Finding the wanted c-axis phonon-limited resistivity at 300 K among crystals of space group I4/mmm

Which of 16 crystals of space group I4/mmm has a c-axis phonon-limited resistivity at 300 K of 11.15 μΩ cm, within 1.00 μΩ cm? We calculate the c-axis phonon-limited resistivity at 300 K for one candidate at a time with PBEsol in the unnamed code. The table below lists the Drude plasma energy of each candidate from earlier calculations.

| candidate | Drude plasma energy (eV) |
|---|---|
| HfCd3 | 4.76 |
| NiCu2Pt | 5.90 |
| CuAg3 | 8.93 |
| Ta2Mo | 7.08 |
| CuPd3 | 5.04 |
| Cu3Sn | 7.67 |
| SrNi2Ge2 | 5.12 |
| Cu3Au | 8.02 |
| V2In | 4.07 |
| Ta2CuRh | 6.10 |
| TiAl3 | 4.25 |
| Ta2W | 7.30 |
| Zr2Ag | 4.19 |
| HfCo2Si2 | 4.49 |
| Ta3Mo2 | 7.27 |
| LaRu2Ge2 | 4.13 |

Among crystals of space group I4/mmm, a higher Drude plasma energy has mostly gone with a lower c-axis phonon-limited resistivity at 300 K in earlier results. The search uses this to choose candidates. We start with Cu3Sn and obtain a c-axis phonon-limited resistivity at 300 K of 6.19 μΩ cm. The result falls short of the target. We pick a crystal with a lower Drude plasma energy, Ta3Mo2 at 7.27 eV, and obtain 10.17 μΩ cm. This is the crystal the search was looking for.